We search for the share of Na replaced by Li that brings the band gap of NaI (rock salt) to 4.306 eV ± 0.040 eV, using PBEsol in VASP 6.6.1. Only 0, 25, 75 and 100 % can be used as settings for the runs.

We start at 25 % and obtain 3.686 eV. The value is below the target. To see the direction of change, the next run is at 0 %, which gives 3.583 eV. The result moved away from the target. Reversing direction, the next run at 75 % returns 4.038 eV. The direction is right, so the search continues further, to 100 %, and obtains 4.313 eV. With the result this close to 4.306 eV, within the tolerance, no further runs are needed. The search took four runs. Between the runs, interpolation gives about 99.4 % for exactly 4.306 eV.

The table gives every run in the order of execution.

| share replaced (%) | band gap (eV) |
|---|---|
| 25 | 3.686 |
| 0 | 3.583 |
| 75 | 4.038 |
| 100 | 4.313 |